At which biaxial strain in the (0001) plane does the density of FeSn (P6/mmm) reach 8.15 g/cm³, within 0.02 g/cm³? This section answers the question with PET-OMat-S calculations in UPET. Calculations are available only at -1.2, 0, +1.2 and +2.4 %.

The initial run is made at +1.2 % and gives 7.84 g/cm³. It is known that stretching a crystal usually lowers its density. Given a result that is too low, the search continued with 0 %, which gave 7.99 g/cm³. A straight line through the last two runs reaches the target at about −1.3 %. The nearest available setting is −1.2 %, which gives 8.14 g/cm³. This meets the target 8.15 g/cm³ within the tolerance, and no further run is needed.